The biaxial strain in the (0001) plane at which ZrTiSe2S2 (P3m1) reaches the wanted mean nearest-neighbour distance

For ZrTiSe2S2 (P3m1), we want a mean nearest-neighbour distance of 2.522 Å (within 0.001 Å) and ask which biaxial strain in the (0001) plane gives it. Calculations with PBE+D3(BJ) in VASP 6.6.1 were used to find out. Our choice was restricted to the settings we could actually run, which were -3, -2, -1 and 0 %.

The run at -3 % comes out at 2.509 Å.

So far the value is too low. We know that stretching a crystal usually moves its atoms apart, so the next step was -2 %, which gave 2.515 Å.

The linear estimate from the last two runs is about -0.8 %. We used -1 %, the nearest available setting, which gives 2.522 Å.

This meets the target of 2.522 Å within the tolerance, which ends the search.